The question is at which shear strain between [110] and [001] the band gap of CdSiAs2 (I-42d) reaches 1.196 eV, within 0.005 eV. I answered it with B3LYP+SOC calculations in the unnamed code. Runs are restricted to the following settings: 0, +1.5, +3 and +4.5 %.

The first run, at 0 %, gives 1.245 eV. The first result, taken at the outermost setting, exceeded the target. The search can only move one way from there, so +3 % followed, giving 1.196 eV. This is close enough to 1.196 eV, and the search ends after two runs.